Target volume per atom for NiO (R-3m) and the biaxial strain in the (0001) plane that yields it

The volume per atom of NiO (R-3m) depends on the biaxial strain in the (0001) plane. Which biaxial strain in the (0001) plane gives 8.93 Å³, within 0.01 Å³? PBEsol calculations in VASP 6.6.1 are used to find out. Runs are available only at 0, +1, +2 and +3 %.

At 0 %, the first run gives 8.74 Å³. Current value: too low. It is known that stretching a crystal usually gives it more volume. That points to +1 %, which gives 8.80 Å³. A linear estimate from the last two runs puts the target at about +3.2 %. The next run is at +3 %, the nearest setting. Result: 8.93 Å³. That is close enough to 8.93 Å³. Search done after three runs.